**Matching a set minimum direct gap within a group of crystals that contain oxygen**

Task: find which of 11 crystals that contain oxygen has a minimum direct gap of 3.382 eV within 0.200 eV, calculating the minimum direct gap with PBE+SOC in SIESTA for one candidate at a time. Before these calculations, the structures were relaxed using PBEsol.

The table gives the known mean atomic mass for every candidate.

| candidate | mean atomic mass (u) |
|---|---|
| TiSi2O6 (C2) | 22.23 |
| AlTlO2 (Fd-3m) | 65.84 |
| InCuO2 (R-3m) | 52.59 |
| InAgO2 (R-3m) | 63.67 |
| Rb2O (antifluorite) | 62.31 |
| Zr2SiGeO8 (P3) | 34.26 |
| RbAlO2 (Fd-3m) | 36.11 |
| Si3GeO8 (C2) | 23.74 |
| Si2SnO6 (C2) | 30.10 |
| KAlO2 (Fd-3m) | 24.52 |
| Zn2SiSnO6 (R3) | 37.35 |

Guide: for crystals that contain oxygen, earlier results show a smaller minimum direct gap mostly where the mean atomic mass is higher.

For InCuO2, tried first, the minimum direct gap comes out at 0.720 eV. Too low, hence TiSi2O6, with mean atomic mass 22.23 u, which is lower. It gives 4.324 eV. Linear estimate from the last two results: mean atomic mass about 30.17 u. Closest remaining: Si2SnO6 at 30.10 u, result 3.551 eV. The result meets 3.382 eV within the tolerance, and this crystal is the one looked for.